The aim is to find, among 10 crystals that contain rubidium, one with a band gap of 2.07 eV, within a tolerance of 0.20 eV. The calculations use PBEsol in VASP and are done one candidate at a time. We already have the formation energy of every candidate from earlier calculations. These values are:

```
candidate      structure  formation energy (eV/atom)
Rb2GaAuH6          Fm-3m                       -0.07
Rb4TiPtBr12        P-3m1                       -1.37
RbKMg2F6           Fm-3m                       -3.30
RbK2Au3Sb2           R3m                       -0.40
CsRbSnI2Br4        I-4m2                       -1.28
CsRbSnF6           P-3m1                       -2.77
RbLi3I4            Pm-3m                       -1.29
Rb2Y2S3O              Pm                       -2.08
Rb2Pb2IBr2Cl3       Pmm2                       -1.36
CsRbNi2Cl6         P-6m2                       -1.24
```

Earlier results for crystals that contain rubidium show that those with a higher formation energy mostly have a smaller band gap. This guides the choice of the next candidate.

We start with RbKMg2F6. Its band gap is 7.13 eV.

The result lies above the target, so the search moves to a higher formation energy. CsRbNi2Cl6, at -1.24 eV/atom, gives 0.88 eV.

Drawing a straight line through the last two results, we expect the target near a formation energy of -1.63 eV/atom. Rb4TiPtBr12, with -1.37 eV/atom, is the nearest remaining candidate and gives 1.28 eV.

Since the value falls short of the target, Rb2Y2S3O was taken next because of its lower formation energy of -2.08 eV/atom. The result is 2.12 eV.

The search therefore ends with this crystal.